Searching crystals of three elements for a wanted mean nearest-neighbour distance

Of 11 crystals of three elements, I want the one whose mean nearest-neighbour distance is 2.897 Å, within 0.030 Å. Calculations with SOGGA in VASP are done for one candidate at a time. The mean atomic mass of each candidate is already known and is listed below.

| candidate | mean atomic mass (u) |
|---|---|
| CaCuBi (P6_3/mmc) | 104.20 |
| Ti4CN2 (I-4m2) | 33.07 |
| Ir3Ru3W2 (P-6m2) | 155.94 |
| TaMoC2 (P-6) | 75.23 |
| TiCo2Sn (Heusler) | 71.11 |
| AlGaNi2 (Heusler) | 53.52 |
| ScHfSb (P4/nmm) | 115.07 |
| Rh2WMo (P4/mmm) | 121.40 |
| ZrTa3C4 (Pmmm) | 85.26 |
| Nb5Co4W (P4/mmm) | 88.41 |
| ZrHf3C4 (Cmmm) | 84.34 |

For crystals of three elements, those whose mean atomic mass is higher have mostly had a mean nearest-neighbour distance that is larger as well, according to earlier results. That guides which candidate comes next.

I start with TiCo2Sn, which gives 2.594 Å. Too low, so I pick CaCuBi, whose mean atomic mass is higher at 104.20 u. Its result is 2.840 Å. A linear estimate from the last two results gives a mean atomic mass of about 111.87 u. The closest remaining candidate is ScHfSb (115.07 u). Its result is 2.914 Å. With this, the crystal that meets the target of 2.897 Å is found, and the search ends.